The biaxial strain in the (001) plane needed for a given volume per atom of Fe2Co3Pt3 (P4mm)

For Fe2Co3Pt3 (P4mm), the task is to find the biaxial strain in the (001) plane at which the volume per atom comes to 12.67 Å³, give or take 0.01 Å³. The runs were done with PBEsol in VASP. Keep in mind that we can only run the calculations at 0, +0.8, +1.6 and +2.4 %, so the answer has to be one of those settings.

I started at 0 %, which gives 12.53 Å³.

The current result is too low, and stretching a crystal usually gives it more volume. Putting those two together, the next setting to try was +1.6 %. It gave 12.68 Å³.

That is within the tolerance, so the search stops here.

To hit 12.67 Å³ exactly, interpolation between the runs suggests a setting near +1.493 %.